We want the thickness of a film with (101) faces at which Al2Cu (I4/mcm) has a mean nearest-neighbour distance of 2.5057 Å, within 0.0004 Å. The calculations for this are done with PET-OMat-S in UPET. The available settings are 3.8, 5.6, 7.5 and 9.4 Å, and runs can only be done at these values.

We start at 5.6 Å and get 2.4903 Å.
The result is too low, but a single run does not show which way to move. A second run at 3.8 Å gives 2.4812 Å.
That moved the value away from the target. So we turn around and try 9.4 Å, which gives 2.5070 Å.
The target is somewhere between the results at 5.6 Å and 9.4 Å. A run at 7.5 Å, between them, gives 2.5059 Å.
We have hit the target of 2.5057 Å closely enough, so no more runs are needed. In total the search took four runs.